The aim is to find the share of Ag replaced by Li at which the band gap of Ag2CO3 (P2_1/m) reaches 4.938 eV, within 0.200 eV. This is determined by a series of PBEsol calculations in VASP. Within this study, a crystal can be evaluated at 0, 25, 50, 75 and 100 % only.

Starting at 25 %, one obtains 0.907 eV. The result lies below the target. To establish which way to proceed, the calculation is repeated at 50 %, with the result 1.836 eV. The last step moved in the right direction but not far enough. The next run is therefore made further on, at 75 %, and gives 2.505 eV. The last step brought the value closer but fell short, so the setting is advanced to 100 %. The result is 4.880 eV. At 100 % the value of 4.880 eV meets the target, and the search concludes after four runs.

The runs described above are listed below in the order in which they were carried out.

```
share replaced (%)  band gap (eV)
25                          0.907
50                          1.836
75                          2.505
100                         4.880
```